Out of 10 films with (100) faces, I want one whose ionisation energy comes to 5.24 eV within 0.10 eV. The calculations use PBEsol in CP2K, and I do them for one candidate at a time. The crystal structures were relaxed beforehand with HSE06.

The table below lists the band gap of each candidate from earlier calculations.

```
candidate,crystal structure,film,band gap (eV)
TeO2(100),P2_12_12_1,10.7 Å,2.72
Zn2GeSnAs4(100),I-4,11.5 Å,0.51
CdHg2Se2S(100),Cmc2_1,6.4 Å,1.55
Ba2Cu2O3(100),C2/m,12.9 Å,1.67
SrAlGaSe4(100),P4/nbm,3.8 Å,2.30
HfO2(100),P2_1/c,10.0 Å,3.74
Cd4HgTe4Se(100),Imm2,4.5 Å,1.97
ZnCd4Te4Se(100),I-4m2,6.7 Å,1.30
TaZn2N3(100),Cmc2_1,4.9 Å,2.01
Sr3SiO(100),Pnma,14.1 Å,0.27
```

I picked the candidate using earlier results for films with (100) faces, where the ionisation energy is mostly higher when the band gap is larger.

The first calculation, for TaZn2N3(100), gives an ionisation energy of 5.47 eV. That is too high, so the next candidate should have a smaller band gap. I chose Cd4HgTe4Se(100), whose band gap is 1.97 eV. It gives 5.40 eV. Since the result is above the target, I picked a crystal with a smaller band gap: CdHg2Se2S(100), at 1.55 eV. It gives 5.77 eV. The result for CdHg2Se2S(100) moved away from the target, against the rule of thumb, so band gap is not the only factor. I continue the search. Since the result is above the target, I picked a crystal with a smaller band gap: ZnCd4Te4Se(100), at 1.30 eV. It gives 5.20 eV. That matches the target of 5.24 eV, and the search ends after four runs.